Calculations with PBE in GPAW 26.7.0 serve to find the strain along [100] under uniaxial stress that brings the density of TaNb5N6 (Pmm2) to 9.381 g/cm³, to within 0.010 g/cm³. Calculations are available only at -2, -1, 0, +1 and +2 %, so the answer must be chosen from these settings.

A first calculation at 0 % yields 9.276 g/cm³.

The value so far is too low. Since stretching a crystal usually lowers its density, the next run uses -2 %, which gives 9.384 g/cm³.

The result is within the tolerance, which ends the search after two runs.

By interpolation, a value of precisely 9.381 g/cm³ is expected near -1.94 %.